Which of 14 crystals that contain manganese has a maximum zone-centre phonon frequency without LO shift within 7.0 cm⁻¹ of 345.2 cm⁻¹? Candidates are calculated one by one with PBEsol in GPAW 26.7.0. Earlier calculations provide the mean nearest-neighbour distance of all candidates. They are collected in the table below.

```
candidate   structure  mean nearest-neighbour distance (Å)
La2MnGa6        Fm-3m                                 2.64
TaMn2Al       Heusler                                 2.57
MnHgTeSe         P3m1                                 2.63
Mn2Al3Co       P4/mmm                                 2.51
Mn2SeS           R-3m                                 2.54
MnFeNi           P3m1                                 2.38
MnFeGe4          I422                                 2.50
MnCdSe2          P3m1                                 2.54
Mn4Se3S         P-43m                                 2.44
MnGa2Si       Heusler                                 2.72
MnCdTe2          P3m1                                 2.72
MnRu2Si       Heusler                                 2.54
MnNi3      Cu3Au type                                 2.48
Mn2ZnAl        P4/mmm                                 2.59
```

The candidates are crystals that contain manganese. For such crystals that contain manganese, earlier results link a larger mean nearest-neighbour distance with a lower maximum zone-centre phonon frequency without LO shift in most cases. The choice relies on this link.

The first candidate is MnNi3, with a maximum zone-centre phonon frequency without LO shift of 303.4 cm⁻¹. The result is too low, so the next candidate has a smaller mean nearest-neighbour distance: Mn4Se3S, at 2.44 Å. It gives 285.3 cm⁻¹. The rule of thumb fails for Mn4Se3S, whose result lies further from the target. The mean nearest-neighbour distance is thus not decisive on its own, and further candidates are calculated. To bring the value up, MnFeNi is calculated next, with a smaller mean nearest-neighbour distance of 2.38 Å. It yields 352.0 cm⁻¹. With this result the target of 345.2 cm⁻¹ is met, and the search stops after three runs.